How the biaxial strain in the (100) plane controls the band gap of Si2GeSn3N8 (Pm)

Calculations with PBE0@PBE in GPAW 26.7.0 are used to find a biaxial strain in the (100) plane for Si2GeSn3N8 (Pm). At that setting, the band gap should equal 3.183 eV within 0.009 eV. The structures used here come from an earlier relaxation with r2SCAN. The choice of setting is limited. A run can be made at -0.75, 0, +0.75 and +1.5 % only.

The first run, at +0.75 %, gives 3.210 eV. So far the value is too high. To learn which way to go, we calculate at +1.5 % as well. This gives 3.163 eV. Neither +0.75 % nor +1.5 % gives a result within the tolerance, although the target of 3.183 eV lies between them. No other setting lies in between. The closest result is 3.163 eV, from +1.5 %. A straight line between the two points meets the target near +1.18 %.